We want to find the share of Rb replaced by K at which Rb2NiO2 (I4/mmm) has a lattice parameter c of 12.81 Å, give or take 0.02 Å. To get there we run PBE calculations in the unnamed code. The list of possible settings is short: 0, 25, 50, 75 and 100 %. Nothing outside that list can be run.

A first run at 25 % gives 13.07 Å. The value is above the target, and one point doesn't show us the direction. A second run at 75 % gives 12.89 Å.

The linear estimate from the last two runs is about 97 %. We take 100 %, the nearest setting we have, which gives 12.80 Å. That falls within the tolerance, so we are done.